**Setting the melting point of LiBr (rock salt) by varying the pressure**

The aim of this part is to find the pressure at which the melting point of LiBr (rock salt) reaches 879 K, to within 20 K, using r2SCAN calculations in Quantum ESPRESSO. Melting points come from a machine-learned potential, with a correction to r2SCAN. Only the settings 0, 0.5, 1 and 1.5 GPa were available for the runs.

The first run, at 1 GPa, gives 975 K.

As the value so far is too high and one run gives no direction, a second calculation at 0.5 GPa was carried out, with the result 883 K. This value is sufficiently close to the target, and so no further runs were needed.